For Ni3Mo (Pmmn), the biaxial strain in the (001) plane that gives a density of 9.79 g/cm³, within 0.01 g/cm³, is sought with PBEsol calculations in the unnamed code. Available settings for runs: 0, +0.8, +1.6 and +2.4 %, and none in between.

Starting at 0 % gives 9.88 g/cm³. It is known that stretching a crystal usually lowers its density. With the current value too high, the next setting is +1.6 %, giving 9.69 g/cm³. The last two runs, joined by a straight line, point to about +0.76 %. +0.8 % is the closest available and gives 9.79 g/cm³. This is within tolerance of the target, 9.79 g/cm³, and the search ends after three runs.